At which biaxial strain in its plane does HfTiS6 (single layer) reach a film height of 5.73 Å, within 0.01 Å? PET-MAD-S 1.6 calculations in UPET answer this. Runs are possible only at -2, -1, 0, +1 and +2 %.

At 0 %: 5.77 Å. Too high, and one run shows no direction, so a second run follows at −1 %: 5.81 Å. A linear estimate puts the target at about +1.0 %, so +1 % is next and gives 5.73 Å. The result is close enough to 5.73 Å, so the search is complete after three runs.

In order, the runs were as follows.

```
strain (%)  height (Å)
0                 5.77
−1                5.81
1                 5.73
```